Which of 10 crystals of the WC type has a mean nearest-neighbour distance of 2.22 Å, within 0.03 Å? To find out, we calculate the mean nearest-neighbour distance of one candidate after another with OFR2 in VASP 6.6.1.

Known values of the mean atomic mass for the candidates are collected in this table.

```
candidate,mean atomic mass (u)
PtRu,148
IrRu,147
TaC,96
YTe,108
LuTe,151
HfTe,153
NbN,53
TiTe,88
ZrTe,109
InN,64
```

Since earlier results for crystals of the WC type show that a higher mean atomic mass mostly goes with a larger mean nearest-neighbour distance, the mean atomic mass serves as a guide in this search. For IrRu, the first crystal calculated, the result is 2.66 Å. That is above the target, so we choose TaC, whose mean atomic mass of 96 u is lower. It gives 2.27 Å. Following a straight line through the last two results, the target should lie near a mean atomic mass of 89 u. The closest remaining candidate, TiTe at 88 u, gives 2.77 Å. For TiTe the value moved the wrong way, which shows that the mean atomic mass is not the only factor. The search continues from here. Since the value is too high, the next candidate is NbN, with a lower mean atomic mass of 53 u. Its result is 2.22 Å. This is the crystal that was looked for, so the search ends here.